Using LDA in VASP, we look for the thickness of a film with (001) faces at which NbC (rock salt) has a work function of 3.721 eV, give or take 0.020 eV. Before these calculations, all structures were relaxed with PBE. Calculations are only available at the following settings: 4.5, 9, 13.4 and 17.9 Å.

We start at 17.9 Å, which gives 4.043 eV. A first run at the outermost setting gave a value that was too high. The only way to go from there is toward the other end, so we tried 9 Å next and got 3.935 eV. We are getting closer but have not reached the target yet, so we continue to 4.5 Å, which gives 3.718 eV. This is close enough to the target of 3.721 eV, and the search ends after three runs.